How the share of S replaced by Te sets the effective hole mass of Mg2SeS (R-3m)

This section asks which share of S replaced by Te gives Mg2SeS (R-3m) an effective hole mass of 0.316 mₑ, within 0.005 mₑ. Each run is a PBEsol calculation in VASP. The calculations are limited to a fixed set of settings, namely 0, 25, 50, 75 and 100 %.

The search begins at 50 %, with a result of 0.329 mₑ. The result lies above the target. To learn which way to go, we add a run at 0 %, which gives 0.390 mₑ. The last step went the wrong way, so the next run is at 75 %, on the other side. It gives 0.314 mₑ. That is within the tolerance, so the search stops here. Between the runs, an interpolation suggests that 0.316 mₑ is reached exactly at about 71.7 %.